The question is which of 10 crystals that contain tantalum has a volume per atom of 14.851 Å³, within 0.200 Å³. The volume per atom is calculated with HSE06 in the unnamed plane-wave code, one candidate at a time. Below is the mean atomic mass of each candidate, which is known in advance.

```
candidate           mean atomic mass (u)
YTaO4 (P2/c)                          56
Ta2O5 (Cmmm)                          63
TaPd3Rh5 (Imm2)                      113
Ta2WMo (Heusler)                     160
Ta2NbCN2 (Pm)                         82
Ta2Se5 (C2/c)                        108
TaSi2 (Cmcm)                          79
Ta2AlRu3 (P4/mmm)                    115
TaNbAl10Pt4 (Cmmm)                    83
ZrTaC2 (P-3m1)                        74
```

Among crystals that contain tantalum, a higher mean atomic mass mostly goes with a larger volume per atom, at least in earlier results. That is a useful guide here. First up is Ta2WMo, which gives 16.600 Å³. Since the result is above the target, I picked Ta2AlRu3, with a lower mean atomic mass of 115 u, and got 14.772 Å³. It falls within the tolerance, so the crystal has been found.